Of 8 crystals of three elements, the aim was to identify one with a band gap of 1.03 eV, to within 0.10 eV. The band gap was obtained with HSE06@PBE in GPAW 26.7.0, candidate by candidate. Before these calculations, the structures had been relaxed using PBE. For all candidates, the mean atomic mass had already been established. It is listed below.

```
candidate,structure,mean atomic mass (u)
Si3Ge2Sn,Imm2,58.04
RbLiS2,P3m1,39.13
BaLiBi,P-62m,117.75
CdBi2S4,I-42d,94.09
HfPbO3,R3m,86.74
Al5GaAs6,Pmm2,54.51
Al3Ga2Sb5,Cm,82.92
CaSO4,Pmn2_1,22.69
```

In selecting candidates, I relied on the trend found earlier for crystals of three elements: those with a higher mean atomic mass mostly showed a smaller band gap. First, HfPbO3 was calculated, with a result of 4.10 eV. As the result lay above the target, BaLiBi was taken next for its higher mean atomic mass of 117.75 u, and it gave 1.04 eV. This was the crystal that had been sought, and the search ended there.